The aim is a strain normal to the plane of 1.17 % for AuPd (R-3m), within 0.10 %, and the setting to vary is the biaxial strain in the (0001) plane. Each run is a PET-MAD-S 1.6 calculation in UPET 0.3.1. My calculations are limited to the following settings: -1, -0.5, +0.5 and +1 %.

Starting at +0.5 %, I find -0.54 %. The value so far is too low. Since a crystal that is stretched in a plane usually gets thinner across it, I move to -0.5 %, which gives 0.56 %.

A linear estimate based on the last two runs points to about -1.05 %. At -1 %, the nearest available setting, the result is 1.11 %. This is close enough to the target of 1.17 %, and the search ends after three runs.